## Screening crystals that contain nitrogen by band gap

I look among 10 crystals that contain nitrogen for one with a band gap of 4.13 eV within 0.10 eV, calculating each candidate in turn with r2SCAN in VASP.

The table gives the mean nearest-neighbour distance of each candidate, taken from earlier calculations.

| candidate | mean nearest-neighbour distance (Å) |
|---|---|
| ZrMoN2 (P-6) | 2.0996 |
| LiN3 (C2/m) | 1.4245 |
| Zr3HfTiN5 (Cm) | 2.2156 |
| HfNb2CN2 (P3m1) | 2.2242 |
| AlIn3N4 (Pm) | 2.0212 |
| Lu3InN (Pm-3m) | 2.5280 |
| YSc2Ga3N6 (Cm) | 2.1048 |
| MgZn2N2 (P-3m1) | 2.0827 |
| Al3Ga2InN6 (Cm) | 1.9126 |
| Zr7HfC5N3 (Cm) | 2.3078 |

I chose candidates with this in mind: among crystals that contain nitrogen, earlier results show that the band gap is mostly smaller where the mean nearest-neighbour distance is larger.

I start with ZrMoN2, whose band gap comes out at 0.00 eV.

Too low, so next comes LiN3 with a smaller mean nearest-neighbour distance of 1.4245 Å, giving 4.13 eV.

It matches the target of 4.13 eV, so the search ends with this crystal.